This search covers 11 crystals that contain gallium. We seek a band gap of 4.2 eV within 0.1 eV. Each candidate is calculated in turn with r2SCAN in GPAW 26.7.0. Structural relaxation was done separately, with PBE. Below, each candidate appears with its known mean atomic mass.

```
candidate,mean atomic mass (u)
Y2AlGaN4 (Pmm2),41.32
GaN (zinc blende),41.87
AlGaAsN (Pmm2),46.41
Ga2In2SbAs3 (Amm2),89.45
GaCuSi (P4/nmm),53.78
Ga2Fe3Mo3C2 (P-4m2),61.89
ScGaO3 (R32),32.54
BaGa4Cu3 (P4/mmm),75.86
LiGaSe2 (R3m),58.65
Al3GaIn2N6 (P31m),38.70
Al2GaSb2As (P3m1),73.69
```

In earlier results for crystals that contain gallium, a smaller band gap mostly comes with a higher mean atomic mass. Candidates are chosen with this in mind. First, Ga2Fe3Mo3C2: the band gap is 0.0 eV. Below the target, the search moves to a lower mean atomic mass and takes ScGaO3 (32.54 u). This gives 4.3 eV. This crystal matches the target of 4.2 eV. No further candidates are needed.